This search finds the biaxial strain in the (0001) plane for which GaAlN2 (R-3m) reaches an in-plane stress of −7.0 GPa, with a tolerance of 1.0 GPa. Runs use PBEsol in VASP. The available settings are limited to -2, -1, +1 and +2 %. No other values can be run.

At +2 %, the result is 11.9 GPa. The current value is too high, and more stretching needs more tensile stress. The search therefore moves to +1 %. The result there is 6.2 GPa.

The last two runs, joined by a straight line, meet the target at roughly −1.3 %. The next run is at −1 %: −6.7 GPa. With this result inside the tolerance, the search ends. It took three runs.